Which biaxial strain in the (0001) plane gives TiSnS4 (P3m1) a volume per atom of 21.241 Å³, within 0.060 Å³? To find out, we calculate the volume per atom with PBE+D3(BJ) in VASP 6.6.1 at several settings. The choice is restricted to -2, -1, 0, +1 and +2 %, since these are the only settings at which a run can be made.

Starting at 0 %, we find 20.641 Å³.

So far the value is too low. Physics gives a clear hint here: stretching a crystal usually gives it more volume. Following that hint, we move to +2 % and obtain 21.209 Å³.

This is within the tolerance, and the search ends here after two runs.